Which of the crystals of space group I4/mmm has the density we need

I went looking among 10 crystals of space group I4/mmm for one with a density of 3.69 g/cm³ (tolerance 0.50 g/cm³), running the unnamed code with r2SCAN on one candidate after another.

For guidance I used the known mean atomic mass of each candidate, given in this table.

```
candidate  mean atomic mass (u)
GaCd2                      98.2
CaF3                       24.3
Ga3Sb                      82.7
Au                        197.0
Ta3N                      139.2
GaSi2                      42.0
BaAg2As2                  100.6
Ga                         69.7
SiO2                       20.0
KCl                        37.3
```

Earlier results for crystals of space group I4/mmm show that those with a higher mean atomic mass mostly have a higher density, so I used that to guide my choice.

1. I began with Ga3Sb and found a density of 6.40 g/cm³.
2. Too high. Next I took GaSi2, whose mean atomic mass is lower (42.0 u), and got 4.02 g/cm³.

That makes this the crystal I was after, matching 3.69 g/cm³ closely enough.